## Looking through films that contain aluminium for a given ionisation energy

This section describes a search among 12 films that contain aluminium for an ionisation energy of 6.413 eV, allowing 0.060 eV. Candidates are calculated one at a time with LDA in CP2K 2026.2. These calculations start from structures relaxed with PBE, not with the method used for the properties themselves. Earlier calculations provide the band gap of every candidate. These values are collected in the following table.

```
candidate	crystal structure	film	band gap (eV)
AlIn2Cu3O6(010)	C2/m	14.4 Å	0.221
ScAl2GaN4(110)	P4mm	10.7 Å	0.909
Al2Ga2SbAs3(11-20)	R3m	4.2 Å	1.624
GaAlP2(11-20)	P3m1	5.8 Å	1.087
AlGa5As6(010)	Cm	6.1 Å	0.340
LaAlO3(100)	I4/mcm	5.4 Å	3.566
Al2Ga2InSb5(11-20)	R3m	4.5 Å	1.138
AlGaInN3(11-20)	P3m1	6.6 Å	1.052
Al4TeSeC2(11-20)	–	7 Å, Se at the surface	0.868
Al2O3(100)	Pbcn	7.1 Å	4.003
Al3Ga3Bi2SbAs3(010)	Cm	12.8 Å	0.550
Al3In3Sb2AsP3(10-10)	P31m	6.3 Å	0.535
```

The search is guided by a trend seen in earlier results for films that contain aluminium, namely that those with a larger band gap mostly also have a higher ionisation energy.

We begin with AlGa5As6(010), whose ionisation energy comes out at 5.217 eV.

Too low. Following the rule of thumb, we move to a larger band gap and calculate LaAlO3(100) (3.566 eV), which gives 5.989 eV.

Since the value is too low, we choose Al2O3(100), which has a larger band gap of 4.003 eV. The calculation yields 6.388 eV.

This value lies within the tolerance of the target, so this crystal is the one we were looking for.